## Screening of crystals of space group Pm-3m that contain boron for a chosen density

Which of 11 crystals of space group Pm-3m that contain boron has a density of 5.15 g/cm³, within 0.30 g/cm³? We calculate density for one candidate at a time, at the PBEsol level with VASP. Each candidate's mean atomic mass, available beforehand, is tabulated below.

```
candidate  mean atomic mass (u)
YRh3B                     81.69
Ti3PbB                    72.32
PrB6                      29.40
AlFe3B                    41.07
ScRh3B                    72.90
MgB6                      12.74
LaB6                      29.11
Hf3PbB                   150.70
Hf4BN3                    95.85
Sc3SnB                    52.88
LaRh3B                    91.69
```

The choice of candidates relies on a trend from earlier results for crystals of space group Pm-3m that contain boron: a higher mean atomic mass mostly goes with a higher density. First in line is Hf4BN3, with a density of 13.46 g/cm³. Since the value is too high, MgB6 is tried next, having a lower mean atomic mass of 12.74 u. It yields 2.15 g/cm³. From a straight line through the two latest points, the target lies near a mean atomic mass of 34.79 u. We calculate PrB6, at 29.40 u, and obtain 4.96 g/cm³. Since this agrees with the target of 5.15 g/cm³, the search ends with this crystal.